The question is this. At what pressure does the minimum direct gap of PbAs2S4 (Pnma) reach 0.936 eV, within 0.008 eV? We answer it with PBE calculations in VASP 6.6.1. Only a fixed set of settings is allowed: 0, 1.5, 3 and 6 GPa.

To begin, we take 3 GPa. This yields 0.853 eV. The result lies below the target, and one run gives no direction. So we also run at 6 GPa, which gives 0.790 eV. From the last two runs, a linear estimate gives roughly -1.0 GPa. The closest setting we can use is 0 GPa. There the value is 0.941 eV. That is close enough to 0.936 eV. The search stops after three runs.

The table below lists every run described above, in the order in which they were made.

| pressure (GPa) | minimum direct gap (eV) |
|---|---|
| 3 | 0.853 |
| 6 | 0.790 |
| 0 | 0.941 |